# Finding the biaxial strain in the (100) plane that gives CdSO4 (Pmn2_1) its wanted minimum direct gap

At which biaxial strain in the (100) plane does the minimum direct gap of CdSO4 (Pmn2_1) reach 3.24 eV, within 0.01 eV? Calculations with PBE in GPAW answer this. Only the settings 0, +1, +2 and +3 % are available for a run, and the search stays within them.

We start at +3 % and obtain 3.11 eV. The search starts at the end of the available range, but the value there is too low. As a result, every remaining candidate lies on one side, and +1 % comes next. It yields 3.20 eV. The last two runs, joined by a straight line, point to about +0.1 %. At 0 %, the nearest available setting, we find 3.25 eV. With 3.25 eV at 0 %, the result lies close enough to 3.24 eV, and the search ends after three runs.